### The maximum zone-centre phonon frequency without LO shift of crystals that contain scandium: locating a target value

Exercise: which of 11 crystals that contain scandium has a maximum zone-centre phonon frequency without LO shift of 1154.11 cm⁻¹, within 10.00 cm⁻¹? The maximum zone-centre phonon frequency without LO shift is calculated with MACE-MPA-0 in MACE 0.3.16, one candidate at a time.

The table lists the mean nearest-neighbour distance for each candidate. These values come from earlier calculations.

\begin{tabular}{lr}
\hline
candidate & mean nearest-neighbour distance (Å) \\
\hline
ScPb2AsO6 (P4/mmm) & 2.102 \\
Sc2FeBiO6 (R3) & 2.084 \\
ScGa3In2N6 (P31m) & 2.007 \\
LuScTa2O8 (I-4) & 1.956 \\
LaSc2N3 (P-3m1) & 2.354 \\
ScB4N5 (R3m) & 1.601 \\
ScNb2AlO8 (Cm) & 1.919 \\
SrSc2SnO6 (R32) & 2.049 \\
Sc2GeSnO7 (Cm) & 1.893 \\
La5ScO9 (R3) & 2.273 \\
ScBiO3 (I4/mcm) & 2.160 \\
\hline
\end{tabular}

What do earlier results tell us? For crystals that contain scandium, the maximum zone-centre phonon frequency without LO shift is mostly lower when the mean nearest-neighbour distance is larger. We pick candidates with this in mind.

The search begins with ScGa3In2N6, which gives 641.48 cm⁻¹. We are too low. A crystal with a smaller mean nearest-neighbour distance should help. ScB4N5 has 1.601 Å and gives 1149.52 cm⁻¹. So this is the crystal we wanted. The search took two runs.